### Finding the share of In replaced by Al that gives In2SbAs (P-4m2) a chosen lattice parameter a

For In2SbAs (P-4m2), the question is at which share of In replaced by Al the lattice parameter a reaches 4.352 Å, within 0.010 Å. Calculations with PBEsol in Quantum ESPRESSO 7.5 answer it one run at a time. Only the following settings can be computed: 0, 25, 50, 75 and 100 %.

A first calculation at 50 % yields 4.314 Å. This falls short of the target. One result alone cannot tell us the direction to go, so we try 75 % next and get 4.248 Å. A straight line through the last two runs reaches the target at about 36 %. The nearest available setting is 25 %, which gives 4.383 Å. Two adjacent settings, 25 % and 50 %, produce results on opposite sides of 4.352 Å, but both are too far from it to count. The search therefore finds no suitable setting. The closest result belongs to 25 %, at 4.383 Å, and linear interpolation between the two puts the target near 36 %.